Finding among crystals that contain hydrogen a crystal with a given effective hole mass

The aim is to find, among 10 crystals that contain hydrogen, a crystal with an effective hole mass of 1.432 mₑ, accepted within 0.060 mₑ. Each candidate is calculated separately with GLLB-SC, using GPAW 26.7.0. The crystal structures used here were relaxed beforehand with PBEsol.

The table below lists the band gap of each candidate, taken from earlier calculations.

```
candidate      structure  band gap (eV)
Mg4H5F3             Imm2           8.26
SrH2                Pnma           6.07
Ca3Ga3Ge2SnH3         R3           0.99
Mg3H3N             Pm-3m           6.08
AgHS              Pmc2_1           2.12
RbCdH2I3O             Cc           4.43
CaAlSiH             P3m1           1.06
Ca5As3H         P6_3/mcm           1.43
Mg3CdH5F3           Amm2           5.22
LiHS              Pmc2_1           5.89
```

Among crystals that contain hydrogen, a larger band gap has mostly gone with a larger effective hole mass in earlier results. This trend guides the choice of candidates.

The first candidate is Ca3Ga3Ge2SnH3, with a calculated effective hole mass of 0.109 mₑ. The last result falls short of the target, so LiHS is calculated next, with a larger band gap of 5.89 eV. It gives 1.102 mₑ. By a straight line through the two latest results, the target lies near a band gap of 7.52 eV. So next is Mg4H5F3, at 8.26 eV: 1.638 mₑ. The result is above the target. The search therefore moves to a crystal with a smaller band gap, Mg3H3N (6.08 eV), which gives 1.272 mₑ. The search over four runs did not find the crystal it was looking for. Based on the guiding rule and the values obtained, its band gap should lie between 6.08 eV and 8.26 eV. No untried candidate falls in this window. The value closest to the aim was 1.272 mₑ, for Mg3H3N.